The question here is which of 10 crystals of space group Pm that contain carbon has a bulk modulus of 76 GPa, within 6 GPa. The bulk modulus was calculated with PET-OMat-S in UPET, for one candidate at a time. From earlier calculations, the formation energy of each candidate is known. We list these values here.

| candidate | formation energy (eV/atom) |
|---|---|
| Zr3Hf3C2N4 | −1.5727 |
| Ge12SnC3 | 0.4369 |
| TiNb5Cr2C4 | −0.3970 |
| ZrSi7Ge3C5 | 0.1145 |
| Ta4Nb3MoC6 | −0.5299 |
| ZrHf2CN2 | −1.5814 |
| Ta5Nb3C2N2 | −0.7175 |
| Ta7NbC2N2 | −0.7440 |
| Al3Ga5C6 | 0.2787 |
| Ta3CrCN3 | −0.8486 |

For crystals of space group Pm that contain carbon, earlier results indicate that the bulk modulus is mostly lower where the formation energy is higher. The choice of candidates follows this trend.

For the first candidate, Zr3Hf3C2N4, the calculation yields a bulk modulus of 236 GPa. Since the result is too high, we moved to a higher formation energy and calculated ZrSi7Ge3C5 (0.1145 eV/atom), obtaining 125 GPa. Too high a value calls for a higher formation energy. The next candidate is Ge12SnC3, at 0.4369 eV/atom, and it gives 72 GPa. With this result, the crystal is identified after three runs.